# Selecting from films that contain lead by their electron affinity

Which of 11 films that contain lead has an electron affinity of 3.04 eV, within 0.06 eV? We calculate the electron affinity for one candidate at a time with LDA in SIESTA. All structures used here had first been relaxed with PBE.

The table below gives the band gap for each candidate, as obtained in earlier calculations.

```
candidate            crystal structure                    film  band gap (eV)
HfAl2PbO6(11-20)                 P-3m1                   3.5 Å          2.679
SnPbSeS(11-20)                     R3m                   8.5 Å          1.004
SnPbTeSe(11-20)                    R3m                   8.9 Å          0.811
ZrTiPb2O6(010)                    Amm2                  12.0 Å          2.385
Sr3Ge2PbCl12(11-20)                  –  8 Å, Ge at the surface          3.024
Sr3Hg2PbCl12(11-20)                  –  8 Å, Hg at the surface          2.422
SrPbCl4(11-20)                       –  8 Å, Pb at the surface          3.237
Sr3Ca2PbCl12(11-20)                  –  8 Å, Ca at the surface          3.691
Pb6Te2SeS3(110)                   P2/m                  11.5 Å          0.449
GePb3C2(11-20)                    P3m1                   4.0 Å          0.440
Pb2SeS(11-20)                     R-3m                   8.6 Å          1.172
```

For films that contain lead, earlier results suggest that the electron affinity is mostly smaller where the band gap is larger. We let this guide the search. Starting with HfAl2PbO6(11-20), we get 2.89 eV. The value is too low. ZrTiPb2O6(010) has a smaller band gap, namely 2.385 eV, so it comes next, giving 3.07 eV. This crystal meets the target of 3.04 eV within the tolerance, which ends the search after two runs.